We want the strain along [0001] under uniaxial stress at which the volume per atom of HfCuN2 (P3m1) comes to 11.82 Å³, give or take 0.01 Å³. Calculations with PBE in Quantum ESPRESSO should tell us. For this study, runs are limited to -4.5, -3, -1.5 and 0 %, with nothing in between.

The first run, at 0 %, gives 11.91 Å³.

So far the result is too high. We know that stretching a crystal usually gives it more volume, so that points to -1.5 % as the next setting. It gives 11.82 Å³. Good enough: it is inside the tolerance band around 11.82 Å³, so no further runs are needed.